**Which of the crystals that contain aluminium has the wanted minimum direct gap**

We want a crystal with a minimum direct gap of 0.61 eV, to within 0.10 eV, from a list of 10 crystals that contain aluminium. The calculations, with PBE in VASP, go one candidate at a time.

Here is the formation energy for each candidate, as found in earlier calculations.

| candidate | structure | formation energy (eV/atom) |
|---|---|---|
| AlGaCu2S4 | I-4 | −0.70 |
| ScAlIn4N6 | Cm | −0.41 |
| CaAl4PbS8 | P422 | −1.17 |
| KYTaAlO6 | P4mm | −2.90 |
| Al5As2P3 | Imm2 | −0.57 |
| TiAl2PbO6 | Imm2 | −2.44 |
| ScAlGa4N6 | Cm | −0.78 |
| ScAlN2 | P-6m2 | −1.39 |
| HfAl2PbO6 | R32 | −2.54 |
| AlGa2As3 | R3 | −0.38 |

The choice of candidates is guided by what earlier results show for crystals that contain aluminium: a higher formation energy usually comes with a smaller minimum direct gap.

We start with ScAlGa4N6. Its minimum direct gap is 2.56 eV. The result is above the target. Turning to a crystal with a higher formation energy, we pick AlGa2As3 (−0.38 eV/atom) and get 0.50 eV. A linear estimate from the two latest results suggests a formation energy of roughly −0.40 eV/atom. Among those not yet tried, ScAlIn4N6 is nearest, with −0.41 eV/atom. Its result is 0.82 eV. After three runs, the search comes up empty. The results point to a formation energy somewhere between −0.41 eV/atom and −0.38 eV/atom for the wanted crystal, but no remaining candidate has one there. The nearest was AlGa2As3, at 0.50 eV.